At which pressure does the lattice parameter c of PtSn2Se2S4 (P3m1) reach 15.7438 Å, within 0.0600 Å? This section answers the question with PBE+D3(BJ) calculations in VASP. Keep in mind that the settings are fixed in advance. Only 0, 1, 2, 3 and 4 GPa can be used.

A first calculation at 1 GPa yields 16.0993 Å.

At this point the value is too high. It is known that pressure usually shortens the lattice parameters, so the search moves to 3 GPa. The result there is 15.5186 Å.

A linear estimate from the last two runs puts the target near 2.2 GPa. The nearest setting we can use is 2 GPa. It gives 15.7793 Å.

With this result close enough to 15.7438 Å, the search ends after three runs.